### The strain along [010] under uniaxial stress at which Ge3SnSe3S (Pm) reaches the wanted mean nearest-neighbour distance

In this part we want to find the strain along [010] under uniaxial stress at which the mean nearest-neighbour distance of Ge3SnSe3S (Pm) reaches 2.5679 Å, within 0.0004 Å. To answer this we ran calculations with rev-vdW-DF2 in VASP 6.6.1. The calculations could be done at 0, +1.2, +2.4 and +3.6 % only.

We started at 0 % and got 2.5614 Å. Our current value is too low. From physics we expect that stretching a crystal usually moves its atoms apart. Following that, we chose +2.4 %, and it gave 2.5680 Å. This is close enough to 2.5679 Å, and we are done after two runs. Interpolated from our runs, the setting for exactly 2.5679 Å is about +2.36 %.